Exercise: searching crystals of space group I4/mcm that contain oxygen for a wanted lattice parameter a

Which crystal has a lattice parameter a of 5.05 Å, within 0.08 Å? There are 13 crystals of space group I4/mcm that contain oxygen to choose from. We calculate the lattice parameter a for one at a time, with PBEsol in Quantum ESPRESSO 7.5. The table lists the known mean atomic mass of each candidate.

\begin{tabular}{lr}
\hline
candidate & mean atomic mass (u) \\
\hline
AlInO3 & 38 \\
ZrPb3O5 & 88 \\
YGaO3 & 41 \\
ScAlO3 & 24 \\
CaSnO3 & 41 \\
SnPbO3 & 75 \\
SrSnO3 & 51 \\
Ba3AlO5 & 58 \\
Ba3SiO5 & 58 \\
SrNbO3 & 46 \\
CaTiO3 & 27 \\
MgMnO3 & 25 \\
MgSnO3 & 38 \\
\hline
\end{tabular}

For crystals of space group I4/mcm that contain oxygen, earlier results link the two properties: a higher mean atomic mass mostly comes with a larger lattice parameter a. This tells us which candidate to try.

First we calculate MgSnO3. This gives 5.50 Å.

We are too high. A crystal with a lower mean atomic mass should help. CaTiO3 has 27 u and gives 5.34 Å.

This is too high. So we pick a crystal with a lower mean atomic mass: ScAlO3, with 24 u. It gives 5.11 Å.

This crystal is the one we were looking for.